### Finding the pressure that gives NiPdSiGe (Pm) a chosen lattice parameter b

The question is which pressure gives NiPdSiGe (Pm) a lattice parameter b of 3.28 Å, with a tolerance of 0.01 Å. Runs with MACE-MPA-0 in MACE settle it. The setting must come from the list 0, 3, 6 and 9 GPa, as these are the only values at which a run is possible.

The search opens with a run at 0 GPa. It yields 3.38 Å. So far the value is too high. Given that pressure usually shortens the lattice parameters, the search turns to 6 GPa, where the calculation yields 3.31 Å. A linear estimate from the last two runs places the target near 8.6 GPa. We run at 9 GPa, the closest available setting, and obtain 3.28 Å. Here the result reaches the target of 3.28 Å within the tolerance, and the search ends.